## Crystals that contain cadmium: selection by formation energy

Calculations with PBE in VASP 6.6.1 are made for one candidate after another, to find which of 12 crystals that contain cadmium has a formation energy of -1.37 eV/atom within 0.05 eV/atom.

From earlier calculations, the candidates have the following values of mean nearest-neighbour distance.

| candidate | structure | mean nearest-neighbour distance (Å) |
|---|---|---|
| CdHg3 | P6_3/mmc | 3.1377 |
| CdHg3Te4 | P-43m | 2.8753 |
| Cd8Te3Se4S | P3m1 | 2.7068 |
| Mg14AlCd | P-6m2 | 3.1178 |
| MgCd2HgTe4 | Amm2 | 2.8467 |
| ZnCdO2 | Pm | 2.1963 |
| CdHg3S4 | P3m1 | 2.5890 |
| BaCd | CsCl type | 3.6834 |
| Cd3SbP | Cmme | 2.7423 |
| ZnCdSnO4 | Pmc2_1 | 2.0286 |
| Mg2CdSn2S5 | I4/mmm | 2.6512 |
| Hf2CdAg | P4mm | 2.9893 |

Previous calculations on crystals that contain cadmium show a tendency for the formation energy to be higher when the mean nearest-neighbour distance is larger, and this informs the selection.

The search begins with Mg14AlCd. Its formation energy is calculated as -0.02 eV/atom. As the value is above the target, ZnCdSnO4 is tried next, having a smaller mean nearest-neighbour distance (2.0286 Å). It yields -1.36 eV/atom. This lies within the tolerance of the target, and the crystal is the one looked for. The search ends after two runs.